The question addressed is which strain along [110] under uniaxial stress brings the transverse strain of GaN (zinc blende) to 0.356 %, within 0.040 %. Answers are obtained from CAM-B3LYP calculations carried out in VASP. Calculations are available only at the following settings: -1.6, -0.8, +0.8 and +1.6 %.

Starting at +1.6 %, one obtains −0.390 %. So far the value is too low. It is known that a crystal that is stretched in one direction usually shrinks across it. The search therefore moves to −0.8 %, and the result is 0.190 %. A linear estimate from the last two runs places the target near −1.49 %. The closest setting available is −1.6 %, which yields 0.380 %. The result lies within the tolerance, so the search is concluded.